The volume per atom of WMoO6 (P4mm) should reach 14.9 Å³ within 0.1 Å³. The biaxial strain in the (001) plane is varied to find the point. Method: MACE-MPA-0, program: MACE 0.3.16. The available settings are -2, -1, 0, +1 and +2 %. No others can be run.

At +1 %, the first calculation gives 14.7 Å³. Stretching a crystal usually gives it more volume. The value so far is too low. So +2 % is tried next. It gives 14.9 Å³. This is within the tolerance. The search ends here.